Target mean nearest-neighbour distance of BaSe (rock salt) and the corresponding thickness of a film with (110) faces

This memo sets out a search for the thickness of a film with (110) faces giving BaSe (rock salt) a mean nearest-neighbour distance of 3.1735 Å within 0.0080 Å, using PBE calculations in GPAW 26.7.0. The settings that can be calculated are 4.7, 9.4, 14.1 and 18.9 Å. Values in between cannot be run.

At 18.9 Å the result is 3.2494 Å. Because the first setting was at the edge of the range and its value was too high, the remaining settings all lie in one direction. 14.1 Å follows and returns 3.2219 Å. That was in the right direction but short of the target. Going further, to 4.7 Å, gives 3.0919 Å. The target lies between the results at 4.7 Å and 14.1 Å, so the next run was at 9.4 Å, between them. It gives 3.1751 Å. That lies within tolerance, and no further runs are needed.

The runs described above are listed below in the order in which they were carried out.

| thickness (Å) | mean nearest-neighbour distance (Å) |
|---|---|
| 18.9 | 3.2494 |
| 14.1 | 3.2219 |
| 4.7 | 3.0919 |
| 9.4 | 3.1751 |